# Dependence of the minimum direct gap of KLiSe (P4/nmm) on pressure, with a search for a set value

For KLiSe (P4/nmm), the pressure is sought at which the minimum direct gap comes to 3.125 eV, with a tolerance of 0.030 eV. Each run uses WC as implemented in PySCF. The calculations used structures previously relaxed with PBEsol. The available runs are restricted to the settings 0, 1.5, 3 and 4.5 GPa.

The initial run is made at 3 GPa and gives 2.948 eV. The value is too low, but one run alone does not indicate the direction of change, so a second run follows at 4.5 GPa, giving 3.112 eV. This lies within the tolerance, and the search is complete after two runs.